At which shear strain between [001] and [110] does CdS (zinc blende) reach a minimum direct gap of 0.81 eV, within 0.01 eV? This is determined by calculations with PBEsol in FLEUR. All structures had been relaxed beforehand using r2SCAN. The permitted settings are 0, +2.25, +4.5 and +6.75 %. No other values can be requested.

Starting value: 0.95 eV at 0 %. Result of the first run, at an extreme setting: too high. Settings on one side are therefore excluded, and +2.25 % is run next. It gives 0.91 eV. The last two runs, joined by a straight line, give an estimate of +7.9 %. At +6.75 %, the nearest setting available, the result is 0.81 eV. The result matches 0.81 eV within the tolerance. The search ends after three runs.